Which of 10 films with (11-20) faces has an electron affinity of 4.7 eV, within 0.1 eV? We calculate the electron affinity for one candidate at a time, with WC in GPAW. Before these calculations we relax all structures with PBE. The table below shows the band gap for each candidate, taken from earlier calculations.

```
candidate        crystal structure   film  band gap (eV)
ZnS(11-20)                wurtzite  3.8 Å            3.3
AlInBiSb(11-20)                R3m  9.2 Å            0.6
KBiS2(11-20)                  R-3m  6.2 Å            0.9
In2CS(11-20)                   R3m  5.8 Å            0.4
AlGaInP3(11-20)               P3m1  8.0 Å            1.4
In2PN(11-20)                  P3m1  9.7 Å            0.3
Ga3SbAsP(11-20)               P3m1  6.2 Å            0.3
CsRbH2(11-20)                 R-3m  8.8 Å            2.2
LiYNCl(11-20)                  R3m  7.0 Å            2.0
GaAlN2(11-20)                  R3m  4.7 Å            1.3
```

The choice follows a trend from earlier results for films with (11-20) faces: a larger band gap mostly comes with a smaller electron affinity.

Candidate one is LiYNCl(11-20). The calculation gives 1.7 eV. We need a higher value, so we move to a smaller band gap. In2PN(11-20) has 0.3 eV and gives 4.7 eV. This crystal meets the target. No further calculation is needed.